To find out at which shear strain between [001] and [110] the maximum zone-centre phonon frequency without LO shift of PbS (rock salt) equals 58.8 cm⁻¹ within 0.6 cm⁻¹, a series of PBE runs was made in CP2K. We only have calculations at 0, +1.2, +2.4 and +3.6 %, so those are the settings to choose from.

A first calculation at 0 % comes out at 54.2 cm⁻¹. At the end of the range, the first run gave a value that is too low. That leaves settings on one side only. Next is +1.2 %, which gives 58.7 cm⁻¹. This is close enough to the target of 58.8 cm⁻¹, and the search ends after two runs.